To identify the pressure giving a maximum zone-centre phonon frequency without LO shift of 544.9 cm⁻¹ (tolerance 3.0 cm⁻¹) for ScAl2 (cubic Laves), we performed PBEsol calculations in GPAW at several settings. Runs are available at 0, 2.5, 5 and 10 GPa and at no other settings.

The initial setting of 0 GPa results in 476.7 cm⁻¹. Since the first run was made at an extreme setting and the value obtained was too low, the remaining settings all lie on one side. Of these, 5 GPa is the next, and it gives 514.0 cm⁻¹. A straight line through the last two runs reaches the target at about 9.1 GPa. The nearest available setting is 10 GPa, which gives 546.5 cm⁻¹. This lies within the tolerance, and the search ends here.